**Locating a desired value of minimum direct gap among crystals that contain gallium**

To find which of 10 crystals that contain gallium reaches a minimum direct gap of 0.218 eV to within 0.040 eV, candidates were calculated in turn using rev-vdW-DF2 as implemented in VASP. The underlying structures are those obtained from an earlier relaxation with PBE+D3(BJ). The table below gives the known mean atomic mass of every candidate.

| candidate | structure | mean atomic mass (u) |
|---|---|---|
| GaS | R-3m | 50.89 |
| Ga2TeSe | P-3m1 | 86.50 |
| Ga2In2Se3S | P3m1 | 79.76 |
| GaS | P6_3/mmc | 50.89 |
| Ga5InTe6 | Cm | 102.42 |
| GaInS2 | P-3m1 | 62.17 |
| GaSe | P6_3mc | 74.35 |
| Ga3InSe4 | P3m1 | 79.98 |
| TaGaAs2Br2 | Pm | 93.39 |
| GaInSe2 | R3m | 85.62 |

The choice was guided by earlier results for crystals that contain gallium, in which a higher mean atomic mass usually accompanied a smaller minimum direct gap.

1. Starting with Ga3InSe4, the calculation gives a minimum direct gap of 0.436 eV.
2. The value being too high, the search turns to Ga2TeSe, which has a higher mean atomic mass (86.50 u). Its calculated value is 0.185 eV.

Its result meets the target of 0.218 eV within the tolerance, which identifies it as the crystal sought.